The aim is to identify, among 16 crystals of space group Pm-3m, one whose bulk modulus equals 113.84 GPa within 8.00 GPa. Each candidate is calculated separately in GPAW using PBEsol. Earlier calculations provide the mean nearest-neighbour distance for every candidate, as given in the following table.

| candidate | mean nearest-neighbour distance (Å) |
|---|---|
| HfIn3N4 | 2.3267 |
| Zn3PbTe4 | 2.9420 |
| GaFe3C | 2.0221 |
| Zr3HfN4 | 2.2672 |
| Sr3PbO | 2.7742 |
| Cd3SnS4 | 2.7327 |
| SnPb3O | 2.7023 |
| Ca3CdO4 | 2.3751 |
| Sc3AlN4 | 2.1943 |
| Cu3SbTe4 | 2.8356 |
| Ga3InB | 2.4126 |
| Cd3PbTe4 | 3.0479 |
| Ca4Se3O | 2.8441 |
| SrPb3F8 | 2.5182 |
| S | 2.5380 |
| Mg4SeO3 | 2.3254 |

Previous results for crystals of space group Pm-3m suggest that the bulk modulus is mostly lower when the mean nearest-neighbour distance is larger, and the candidates are chosen accordingly.

The first candidate is Sc3AlN4, whose bulk modulus comes out as 219.53 GPa.

With the value too high, S is chosen next for its larger mean nearest-neighbour distance of 2.5380 Å. The calculation returns 98.63 GPa.

The straight line defined by the last two results meets the target at a mean nearest-neighbour distance of approximately 2.4948 Å. The next calculation is therefore for SrPb3F8, whose mean nearest-neighbour distance of 2.5182 Å is the closest available, and it gives 75.87 GPa.

The calculation for SrPb3F8 does not follow the rule of thumb, as the result moves away from the target. Other factors besides the mean nearest-neighbour distance therefore play a part, and further candidates are examined. With the value too low, Ca3CdO4 is chosen next for its smaller mean nearest-neighbour distance of 2.3751 Å. The calculation returns 121.27 GPa.

The result is within the tolerance, and the search ends with this crystal.